Matching a desired ionisation energy within films that contain zinc

An ionisation energy of 5.904 eV, within 0.070 eV, was sought among 10 films that contain zinc by calculating one candidate at a time with PBE in CP2K. Prior to these calculations, the structures were relaxed with PBEsol.

Earlier calculations have provided the band gap for each candidate. These values are given below.

```json
[
  {"candidate": "Zn2GeO4(110)", "crystal structure": "I-42d", "film": "7.6 Å", "band gap (eV)": 2.261},
  {"candidate": "ZnSe(11-20)", "crystal structure": "wurtzite", "film": "6.0 Å", "band gap (eV)": 2.362},
  {"candidate": "Mg4ZnO5(110)", "crystal structure": "C2/m", "film": "11.3 Å", "band gap (eV)": 1.715},
  {"candidate": "BaZn2AsP(101)", "crystal structure": "–", "film": "8 Å, P at the surface", "band gap (eV)": 0.712},
  {"candidate": "ZnCdAsI(11-20)", "crystal structure": "R3m", "film": "6.6 Å", "band gap (eV)": 1.680},
  {"candidate": "Zn2SO(010)", "crystal structure": "Cm", "film": "5.2 Å", "band gap (eV)": 2.237},
  {"candidate": "Zn2TeSe(100)", "crystal structure": "Pmn2_1", "film": "6.2 Å", "band gap (eV)": 2.245},
  {"candidate": "ZnP2(001)", "crystal structure": "P4_32_12", "film": "13.8 Å", "band gap (eV)": 1.486},
  {"candidate": "Mg3Zn2O5(100)", "crystal structure": "C2/m", "film": "4.3 Å", "band gap (eV)": 0.000},
  {"candidate": "Mg5Zn5Te4Se6(11-20)", "crystal structure": "–", "film": "10 Å, Te at the surface", "band gap (eV)": 2.280}
]
```

For films that contain zinc, earlier results indicate that the ionisation energy is mostly higher where the band gap is larger. This was taken into account when the candidates were chosen. A value of 4.437 eV was obtained for the first candidate, BaZn2AsP(101). As the value fell short of the target, Mg4ZnO5(110), whose band gap is larger at 1.715 eV, was calculated next and gave 4.972 eV. A crystal with a larger band gap was needed after this low value, and ZnSe(11-20), at 2.362 eV, was calculated, giving 5.897 eV. This crystal is thus the one that was looked for, and no further candidates were calculated.